For 12 crystals that contain titanium, the density is computed candidate by candidate with PET-OMat-S in UPET until one reaches 8.7 g/cm³ within 0.2 g/cm³. The mean atomic mass of each candidate is known beforehand and listed below.

| candidate | structure | mean atomic mass (u) |
|---|---|---|
| Ti6SiSnB | P-6 | 49.42 |
| TiTaC2 | P4/mmm | 63.21 |
| TiCuO2 | R-3m | 35.85 |
| Ti2SiSn | Pmmm | 60.63 |
| TiAlBi2O6 | Fm-3m | 58.88 |
| Ti3Cr2MoN6 | P-6 | 35.63 |
| TiNbAl2Ru4 | P4/mmm | 74.88 |
| Li4ZrTiSi2O10 | P4mm | 21.28 |
| TiTaW2Mo4 | R-3m | 122.54 |
| Zr2TiTaN2 | Amm2 | 73.21 |
| TiVSi3Ge | C222 | 42.62 |
| TiAlB4 | Pmmm | 19.68 |

Candidates are ordered using a trend found earlier for crystals that contain titanium, in which a higher mean atomic mass mostly goes with a higher density.

1. Initial candidate: TiCuO2, with 5.2 g/cm³.
2. The result is too low. Next is a crystal with a higher mean atomic mass: Zr2TiTaN2, with 73.21 u. It gives 8.3 g/cm³.
3. The last two points, taken as linear, give a mean atomic mass of about 78.03 u for the target. The nearest remaining candidate, TiNbAl2Ru4 with 74.88 u, gives 8.6 g/cm³.

This is the crystal that was sought, and the search ends.